Searching crystals of space group I-4m2 for a chosen effective electron mass

We search 14 crystals of space group I-4m2 for an effective electron mass of 0.17 mₑ, within 0.02 mₑ. Candidates are calculated one by one with PBE in SIESTA. We already know the minimum direct gaps from earlier calculations. They are:

| candidate | minimum direct gap (eV) |
|---|---|
| Hf2SiGeO8 | 4.4 |
| Al2GaSb3 | 0.6 |
| Ga3SbP2 | 0.3 |
| Ga5AsP4 | 1.2 |
| ZrSi2GeO8 | 0.9 |
| Y2ScInN4 | 0.8 |
| ZrHfO4 | 4.1 |
| Zr2SiSnO8 | 3.4 |
| YSc2InN4 | 0.8 |
| Si4SnC5 | 1.2 |
| Zn4CdS5 | 1.9 |
| ZnCd2Se2S | 0.9 |
| CsGaF4 | 5.4 |
| ZnPb2Se2S | 1.1 |

A guide for crystals of space group I-4m2: when the minimum direct gap is larger, the effective electron mass is mostly larger. Earlier results show this.

First comes ZnCd2Se2S, with a result of 0.09 mₑ. That is too low. So we take a crystal with a larger minimum direct gap: Ga5AsP4, at 1.2 eV. It gives 0.08 mₑ. Ga5AsP4 breaks the rule, since its result moved away from the target. The minimum direct gap alone does not decide. We continue. Since the value is too low, the next candidate has a larger minimum direct gap. That is Zn4CdS5, with 1.9 eV. Its result is 0.16 mₑ. This crystal fits. No further candidate is needed.